## Finding the share of In replaced by Al at which GaIn2Te2S2 (Pm) reaches a target mean nearest-neighbour distance

At what share of In replaced by Al is the mean nearest-neighbour distance of GaIn2Te2S2 (Pm) equal to 2.5941 Å, within 0.0080 Å? We answer with PET-OMat-S runs in UPET 0.3.1. The search is restricted to 0, 25, 50, 75 and 100 %, since no other settings can be run.

At 0 %, the first run gives 2.6122 Å.

An end setting was used first and its value is too high. Only one side is left to search, and 50 % comes next, with 2.5359 Å.

Between 0 % and 50 % the result crosses the target, so the next setting is 25 %. It gives 2.5898 Å.

The run at 25 % gives 2.5898 Å, close enough to 2.5941 Å. That ends the search after three runs.

The complete sequence of runs is given in the table that follows.

```
share replaced (%)	mean nearest-neighbour distance (Å)
0	2.6122
50	2.5359
25	2.5898
```